## Searching crystals that contain germanium for a wanted formation energy

The task is to pick, from 13 crystals that contain germanium, one with a formation energy of -0.5979 eV/atom, allowing 0.0400 eV/atom either way. The formation energy of each candidate is calculated with LDA in VASP, one at a time.

Earlier calculations already give the volume per atom of each candidate, as listed in the following table.

```
candidate          volume per atom (Å³)
ZrTiGe (R3m)                       19.2
Ti2Si3Ge (C2)                      14.0
Si14GePb (P-42m)                   20.8
Ge2Sb2Se3S2 (Cm)                   23.5
TaInGe2O6 (Fm-3m)                  12.9
NiRuSiGe (Pm)                      12.9
ZrTiSiGe (Pmmm)                    16.2
Tl3Ge (P6_3/mmc)                   25.2
WSiGe (I4mm)                       14.0
Zn4Si3GeN8 (P-4)                   10.3
ZnPtGe2 (P-3m1)                    17.2
ZrVSiGe (Pmm2)                     15.6
Zn2GeSnAs4 (I-4)                   23.2
```

A useful guide here comes from earlier results for crystals that contain germanium. In these, a larger volume per atom is mostly found together with a higher formation energy, and we chose candidates accordingly. The calculation for ZrVSiGe, the first candidate, gives -0.4550 eV/atom. That lies above the target, so we move to Ti2Si3Ge, which has a smaller volume per atom of 14.0 Å³. The calculation gives -0.6112 eV/atom. This crystal fulfils the target of -0.5979 eV/atom. It is the one we were looking for, found after two runs.